**Share of As replaced by Sb and the mean nearest-neighbour distance of AlInAsP (Pm)**

Task: find the share of As replaced by Sb at which AlInAsP (Pm) has a mean nearest-neighbour distance of 2.462 Å (tolerance 0.003 Å). Method: PBEsol, in VASP. Restriction: the setting is limited to 0, 25, 50, 75 and 100 %.

First run, at 100 %: 2.501 Å. Since the first run already sat at an end of the range and came out too high, every remaining candidate lies on one side of it. Next: 50 %. Result: 2.464 Å. That meets the target of 2.462 Å within the tolerance, so no further run is needed.